Screening of crystals that contain calcium for a target effective electron mass

This record covers a search among 8 crystals that contain calcium for an effective electron mass of 0.610 mₑ within 0.010 mₑ. The effective electron mass of each candidate was calculated individually, using revTPSS in VASP. Before these calculations, all structures were relaxed with r2SCAN.

The table below records the minimum direct gap of each candidate, as obtained in earlier calculations.

```
candidate              minimum direct gap (eV)
SrCaZrHfO6 (F-43m)                         3.6
Ba3CaNb2O9 (P6_3/mmc)                      3.3
KCaCO3F (P-6m2)                            4.8
Ca2Br3Cl (Pm)                              4.9
SrCaZr2O6 (P4/mmm)                         3.8
NaCa4AsO3 (P-6m2)                          1.1
SrCaHfTiO6 (F-43m)                         2.6
KCa4AsO3 (P-6m2)                           1.7
```

The candidates were ordered using a trend found in earlier results for crystals that contain calcium: those with a larger minimum direct gap mostly had a larger effective electron mass.

The initial candidate, KCa4AsO3, yielded an effective electron mass of 0.390 mₑ.

The value was below the target. Ba3CaNb2O9 followed, with a larger minimum direct gap of 3.3 eV, and yielded 1.029 mₑ.

The last two results, joined by a straight line, indicated a minimum direct gap of roughly 2.3 eV. The next candidate was SrCaHfTiO6 (2.6 eV), giving 0.604 mₑ.

The result met the target of 0.610 mₑ within the tolerance, so this was the crystal being sought.